## Hunting through crystals that contain beryllium for a target band gap

Using r2SCAN in VASP 6.6.1, I searched 9 crystals that contain beryllium for a band gap of 4.1 eV, within 0.1 eV, one calculation at a time. For each candidate, the mean nearest-neighbour distance is known from earlier calculations. Here are the values.

| candidate | structure | mean nearest-neighbour distance (Å) |
|---|---|---|
| BeCd2SeS2 | P3m1 | 2.3460 |
| ZnBePb2As4 | I-42m | 2.4178 |
| SrBeO2 | Cmcm | 1.8991 |
| BeCdSe2 | P-4m2 | 2.3740 |
| TiBeTeC | I2_12_12_1 | 2.0317 |
| BeSn2Pb2Te5 | P4mm | 2.9735 |
| VBeAg2Se4 | I-4 | 2.3512 |
| Y2BeP2S | P-6m2 | 2.3900 |
| Zn2BeSeS2 | I-4m2 | 2.2657 |

For crystals that contain beryllium, earlier results show a clear tendency: a larger mean nearest-neighbour distance mostly comes with a smaller band gap. I let this guide the choice.

First up is VBeAg2Se4, with a band gap of 0.0 eV.

The value is too low, so the next candidate has a smaller mean nearest-neighbour distance: SrBeO2, at 1.8991 Å, giving 4.1 eV.

That meets the target of 4.1 eV, so this crystal is the one.